Solution: a crystal among point defects in crystals that contain gallium with a set maximum gap near the Fermi level

Among 11 point defects in crystals that contain gallium, we look for one with a maximum gap near the Fermi level within 0.07 eV of 0.95 eV. Calculations with r2SCAN in the unnamed plane-wave code are run for one candidate at a time.

The table below lists the distance to the site's neighbours of every candidate, taken from earlier calculations.

```
candidate    crystal structure                                              defect  mean distance to neighbours (Å)
GaAlSb2                  I-42d                          Sn-doped, cell of 32 atoms                             2.65
Al2Ga2GeO8                C2/m                           N-doped, cell of 26 atoms                             1.92
AlGa4InN6                   Cm                           O-doped, cell of 36 atoms                             2.03
AlGaO3                     R3c                          Ge-doped, cell of 40 atoms                             2.04
Ga3In2Sb5                   C2                          Zn-doped, cell of 30 atoms                             2.63
Ga3B4P7                  I-4m2                                            6.67% Ge                             2.30
ZnGa2S4                  P-42m                           P-doped, cell of 28 atoms                             2.32
Ga3As2P                   P3m1  5.56% Bi, +0.5% biaxial strain in the (0001) plane                             2.64
Ga2Ag2TeSe3               Fmm2                          Zn-doped, cell of 32 atoms                             2.50
Al7GaAs8                 P-4m2                          Mg-doped, cell of 32 atoms                             2.56
Al2Ga3InN6                  Cm                           O-doped, cell of 36 atoms                             1.99
```

For point defects in crystals that contain gallium, earlier results show that distance to the site's neighbours and maximum gap near the Fermi level mostly move in opposite directions: a larger distance to the site's neighbours usually means a smaller maximum gap near the Fermi level. The choice follows from this.

We begin with Mg-doped Al7GaAs8. Its maximum gap near the Fermi level comes out as 1.78 eV. The value exceeds the target, which points to a crystal with a larger distance to the site's neighbours. Ga3As2P with 5.56% Bi has 2.64 Å, and its calculation gives 0.93 eV. The search is therefore complete after two runs, and this crystal is the answer.